The task is to find the biaxial strain in the (001) plane at which the volume per atom of Ba3GeO5 (I4/mcm) reaches 17.943 Å³, within 0.020 Å³. Each run is a rigid-ion Morse calculation in LAMMPS. The set of permitted settings is limited to 0, +0.5, +1 and +1.5 %.

At 0 %, the first run yields 17.640 Å³. It is known that stretching a crystal usually gives it more volume. As the value so far is too low, +1 % is the appropriate next setting. It yields 17.840 Å³. A straight line through the last two runs reaches the target at about +1.52 %. The nearest available setting is +1.5 %, which gives 17.941 Å³. That lies within the tolerance, which ends the search.

All runs from the steps above are collected in the following table in chronological order.

```
strain (%)  volume per atom (Å³)
0                         17.640
1                         17.840
1.5                       17.941
```